The strain along [100] under uniaxial stress required for the volume per atom of Ta2O5 (Pmmn) to reach 14.040 Å³, within a tolerance of 0.006 Å³, is located by a series of PET-OMat-S+D3(BJ) runs in UPET. The search was confined to the discrete settings -1, -0.5, 0, +0.5 and +1 %.

The first run, at 0 %, gives 13.998 Å³. The value obtained so far was too low. Since stretching a crystal usually gives it more volume, the search was moved to +1 %, where 14.057 Å³ was obtained. The target is estimated at roughly +0.71 % by a straight line through the last two points. The calculation is performed at the nearest available setting, +0.5 %, giving 14.028 Å³. No setting meets the tolerance. The neighbouring settings +0.5 % and +1 % give results either side of the target of 14.040 Å³, but neither lies close enough. The nearer is +0.5 %, with 14.028 Å³, and a straight line between the two results reaches 14.040 Å³ at about +0.71 %.